I want to find the share of O replaced by S at which MgZn4O5 (Imm2) has a Young's modulus of 90.75 GPa, within 1.00 GPa. For this I use PBEsol in the unnamed code. My calculations are limited to the following settings: 0, 40, 60, 80 and 100 %.

The first run, at 80 %, gives 86.81 GPa. The result lies below the target, and a second run is needed to find the direction. At 40 % it comes out at 95.71 GPa. From a straight line through the two latest points I estimate about 62 %. So I run at 60 %, the nearest setting available, and find 90.54 GPa. That is within the tolerance, so I stop here.